Which of 8 crystals of space group R-3 has a band gap of 3.8 eV, within 0.2 eV? We calculate the band gap with optB86b-vdW in VASP, one candidate at a time. The crystal structures come from an earlier relaxation with PBE. Each candidate comes with a known mean atomic mass, as listed below:

| candidate | mean atomic mass (u) |
|---|---|
| Cr2Se3 | 68.18 |
| Li2FeOsN6 | 34.40 |
| NaNbO3 | 32.78 |
| Sc3InO6 | 34.57 |
| V2Te3 | 96.94 |
| Ga3InO6 | 42.00 |
| Li2WGeO6 | 36.63 |
| La2WO6 | 61.96 |

Among crystals of space group R-3, a higher mean atomic mass mostly goes with a smaller band gap, as earlier results show. The search uses this to choose its candidates. A first calculation for Cr2Se3 yields 0.0 eV. This is too low, so the next candidate has a lower mean atomic mass: NaNbO3, with 32.78 u. It gives 4.1 eV. A linear estimate from the last two results points to a mean atomic mass near 35.37 u. The closest remaining candidate is Sc3InO6 (34.57 u), which yields 3.8 eV. That matches the target of 3.8 eV, and the search stops after three runs.